For TiVO4 (I-4m2), we look for the biaxial strain in the (110) plane that gives a density of states near the Fermi level of 0.541 states/eV per atom within 0.004 states/eV per atom. Each run is a calculation with PBEsol+U in VASP. Structural relaxation was carried out beforehand, with PBEsol. The setup permits calculations at -2, -1, 0, +1 and +2 %, and no other values can be chosen.

The first run, at 0 %, gives 0.521 states/eV per atom.

Too low so far. To find out which way the value moves, we try +2 % and obtain 0.556 states/eV per atom.

A straight line through the last two runs reaches the target at about +1.1 %. The nearest available setting is +1 %, which gives 0.540 states/eV per atom.

Since this is within the tolerance, the search is complete.